## Identifying a crystal with a target elastic constant C11 among crystals that contain bismuth

Which of 13 crystals that contain bismuth has an elastic constant C11 of 43 GPa, within 10 GPa? We calculated the elastic constant C11 with PBEsol in SIESTA 5.4.2, one candidate at a time. The formation energy of each candidate, known from earlier calculations, is listed in the following table.

```
candidate              formation energy (eV/atom)
MgGeBi2 (I-42d)                              0.11
LiPbBi (half-Heusler)                       −0.12
LiMgBi (half-Heusler)                       −0.42
BiO2 (fluorite)                             −0.96
Sc3BiO6 (R3)                                −3.09
Pb2Bi (P6/mmm)                               0.08
Pd3Bi2Te2 (R-3m)                            −0.26
BiTe (rock salt)                            −0.08
NiPdBi2 (P-3m1)                             −0.07
ScBi (rock salt)                            −0.72
CaMg2Bi2 (P-3m1)                            −0.57
Na3BiSe4 (I-43m)                            −0.67
KRu2BiO6 (P4/mmm)                           −1.26
```

Earlier results establish a tendency within crystals that contain bismuth: those with a higher formation energy mostly have a lower elastic constant C11. The candidates were chosen with this in mind.

The calculation for BiO2, taken first, gives 264 GPa. Since the result is too high, MgGeBi2, whose formation energy is higher at 0.11 eV/atom, was calculated next, giving 48 GPa. This crystal thus satisfies the target of 43 GPa within the tolerance and is the one sought.